**Screening films with (010) faces that contain silicon for a target density of states near the Fermi level**

I ask which of 8 films with (010) faces that contain silicon has a density of states near the Fermi level of 0.82 states/eV per atom, within 0.02 states/eV per atom, and calculate the density of states near the Fermi level for one candidate at a time with LDA in Quantum ESPRESSO 7.5. From earlier calculations, the candidates have the mean nearest-neighbour distances shown here.

```
candidate       crystal structure                     film  mean nearest-neighbour distance (Å)
Ti3Mo2Si5(010)                  –  10 Å, Mo at the surface                               2.6008
Hf2Ti3Si5(010)                  –  10 Å, Hf at the surface                               2.6062
TiSi(010)                       –  10 Å, Ti at the surface                               2.6011
Zr2Ti3Si5(010)                  –  10 Å, Zr at the surface                               2.6119
ZrTiSi4(010)                 Pmmn                    7.2 Å                               2.4654
TiVCo2Si2(010)             P2_1/m                    3.6 Å                               2.2594
TiVSi4(010)                  Amm2                    3.4 Å                               2.4176
MnCoSi(010)                  Pnma                    3.5 Å                               2.3107
```

Earlier results for films with (010) faces that contain silicon show that those with a larger mean nearest-neighbour distance mostly have a lower density of states near the Fermi level, and I use this to guide the choice. Hf2Ti3Si5(010) comes first and gives 0.59 states/eV per atom. Too low. I therefore pick ZrTiSi4(010), whose mean nearest-neighbour distance is smaller at 2.4654 Å, and obtain 0.36 states/eV per atom. With ZrTiSi4(010) the value moved the wrong way, which shows that mean nearest-neighbour distance is not the only factor. I carry on. Since the result lies below the target, I choose a candidate with a smaller mean nearest-neighbour distance. It is TiVCo2Si2(010) (2.2594 Å), and the result is 1.04 states/eV per atom. Drawing a straight line through the two latest results, I expect the target at a mean nearest-neighbour distance of roughly 2.3260 Å. Among those left, MnCoSi(010), at 2.3107 Å, is nearest, and I obtain 0.83 states/eV per atom. This is the crystal I was looking for.